# Selecting the strain along [010] under uniaxial stress for a given minimum direct gap in Ga4In4Se7S (Pm)

For Ga4In4Se7S (Pm), the strain along [010] under uniaxial stress is to be found at which the minimum direct gap equals 1.002 eV within 0.020 eV. To this end, a series of calculations is performed in GPAW with HSE06@PBE. The crystal structures used in these calculations had previously been relaxed with r2SCAN+D3(BJ). Runs were possible at -2.4, -1.2, 0, +1.2 and +2.4 % only, and the discussion below is confined to these settings.

The first calculation, at +1.2 %, gives 1.111 eV.

The result is too high. Since one run alone does not indicate the direction in which to proceed, a further calculation follows at 0 %, which yields 1.210 eV.

From the last two runs, a linear estimate gives about +2.5 %. Of the available settings, +2.4 % lies closest, and it yields 1.013 eV.

The deviation from the target is within the tolerance. The search is accordingly complete after three runs.